Target band gap of Al3BN4 (Pm): determination of the required pressure

The pressure at which the band gap of Al3BN4 (Pm) reaches 4.385 eV within 0.007 eV is sought. It is determined by PBE calculations with Quantum ESPRESSO. Runs are restricted to 0, 2, 4, 6 and 8 GPa, and no other settings can be used.

Starting at 0 GPa, the result is 4.177 eV. With the end of the range already tried and found too low, the remaining settings all lay on one side. Of these, 4 GPa was chosen next. It gave 4.311 eV. From a straight line through the last two results, the target is expected at about 6.2 GPa. The run at 6 GPa, the nearest possible, gives 4.372 eV. The last step went the right way but not far enough, so 8 GPa is tried next. It gives 4.407 eV. The target of 4.385 eV is bracketed by the adjacent settings 6 GPa and 8 GPa, neither of which is close enough. The best available result is therefore 4.372 eV, from 6 GPa. A straight line between the two results reaches 4.385 eV at approximately 6.7 GPa.